To identify which of 12 crystals that contain gallium reaches a minimum direct gap of 3.2 eV, within 0.1 eV, the candidates are calculated in turn with LDA in CP2K. The candidates are listed below together with their volume per atom, taken from earlier calculations.

```
candidate    structure  volume per atom (Å³)
Sc2GaBiO6           Cm                 11.49
Al3GaSb2As2       Cmm2                 25.17
ScGaIn2N4           Cm                 13.84
AlGaB2As4        P-42m                 17.47
Al3Ga4As7          R3m                 22.26
AlGa2BAs4           Cm                 19.78
Ga2HgTe4           I-4                 30.73
Ga2Te5            I4/m                 29.95
AlGa4N5          I-4m2                 11.01
GaB2PN2           P3m1                  9.51
ScGa5N6           P3m1                 11.66
AlGaB2N4          Amm2                  8.04
```

The choice is guided by earlier results for crystals that contain gallium, in which those with a larger volume per atom mostly have a smaller minimum direct gap. Al3GaSb2As2 is calculated first and yields 0.6 eV. Too low a value is obtained, so the search moves to a smaller volume per atom. For AlGaB2N4, with 8.04 Å³, the result is 3.2 eV. The target value of 3.2 eV is reached with this crystal, after two runs in total.